# Which of the crystals that contain nickel has the wanted minimum direct gap

One candidate at a time, r2SCAN calculations in VASP 6.6.1 give the minimum direct gap of 12 crystals that contain nickel until one reaches 2.523 eV, within 0.100 eV. All crystals were relaxed with PBEsol first.

Candidates with their known mean atomic mass:

| candidate | structure | mean atomic mass (u) |
|---|---|---|
| NiF2 | rutile | 32.23 |
| BaNi2P2O8 | R-3 | 34.20 |
| LuScNi2Sb2 | R3m | 96.81 |
| NiSi3P4 | I-42m | 33.36 |
| Hf2NiPtSn2 | R3m | 141.36 |
| ScNiSb | half-Heusler | 75.14 |
| Y6NiI10 | P-1 | 109.48 |
| YNiSb | half-Heusler | 89.79 |
| Rb2NiF6 | Fm-3m | 38.18 |
| Cs2NiF6 | Fm-3m | 48.72 |
| HfNiSi | half-Heusler | 88.42 |
| TiNiSi | half-Heusler | 44.88 |

The choice rests on earlier results for crystals that contain nickel. There, the minimum direct gap is mostly smaller where the mean atomic mass is higher.

BaNi2P2O8 comes first, with a minimum direct gap of 3.140 eV. To bring the value down, the next candidate has a higher mean atomic mass: Cs2NiF6 (48.72 u). It returns 2.481 eV. That matches 2.523 eV within the tolerance, so this is the crystal.